Task: determine the strain along [010] under uniaxial stress for which the transverse strain of Si3GeO8 (C2) equals -0.023 % to within 0.010 %, using PBEsol calculations in GPAW. Only -1.6, -0.8, +0.8 and +1.6 % may be used as settings for the runs.

Starting at -1.6 %, the calculation gives 0.088 %. The value so far is too high. Since a crystal that is stretched in one direction usually shrinks across it, the next setting to try is -0.8 %, which gives 0.018 %. The step was in the correct direction yet fell short, so we move further, to +0.8 %, and obtain -0.050 %. So no available setting reaches -0.023 % within the tolerance: -0.8 % and +0.8 % are neighbours whose results lie on either side of it. We settle on +0.8 %, the closer of the two, with -0.050 %. By linear interpolation the target corresponds to about +0.16 %.